# Selecting from films that contain indium by ionisation energy

Using LDA in SIESTA, we calculate the ionisation energy of 10 films that contain indium one at a time until one comes to 4.80 eV, within 0.03 eV. Structural relaxation was carried out earlier with PBEsol and not repeated for these calculations. For reference, the table below lists the band gap of every candidate, taken from earlier calculations.

| candidate | crystal structure | film | band gap (eV) |
|---|---|---|---|
| In3Sb2As(11-20) | P3m1 | 9.0 Å | 0.8 |
| InSb(110) | zinc blende | 13.8 Å | 0.5 |
| GaInO3(100) | C2/m | 12.7 Å | 1.7 |
| GaIn2AsP2(11-20) | P3m1 | 8.2 Å | 1.2 |
| Ga3In2Sb5(11-20) | R3m | 4.4 Å | 1.1 |
| Al3In2SbAs4(11-20) | R3m | 4.2 Å | 1.7 |
| Al2InSbAs2(100) | Imm2 | 4.2 Å | 1.5 |
| Al2GaIn2As5(11-20) | R3m | 4.1 Å | 1.7 |
| In5As3P2(11-20) | R3m | 4.2 Å | 1.6 |
| Ga3In2P5(11-20) | R3m | 7.9 Å | 1.2 |

The choice is guided by what earlier results show for films that contain indium, namely that a larger band gap mostly comes with a higher ionisation energy.

The search begins with Al2InSbAs2(100), which gives 5.33 eV. To bring the value down, we pick GaIn2AsP2(11-20), whose band gap of 1.2 eV is smaller. This yields 5.26 eV. The value exceeds the target, so we turn to a crystal with a smaller band gap. For In3Sb2As(11-20), at 0.8 eV, the result is 4.79 eV. The search is therefore over: this crystal meets the requirement.